Objective: a volume per atom of 22.372 Å³ ± 0.040 Å³ for LuAu (CsCl type), reached by adjusting the biaxial strain in the (001) plane. Method: LAK, run in VASP. The search is confined to 0, +1, +2 and +3 %, since runs are possible at these settings only.

The initial calculation is made at 0 % and returns 22.252 Å³.
The result so far is too low, and stretching a crystal usually gives it more volume. On that basis the search continues with +1 %, which returns 22.358 Å³.
That meets the target of 22.372 Å³ within the set tolerance, so no further runs are needed.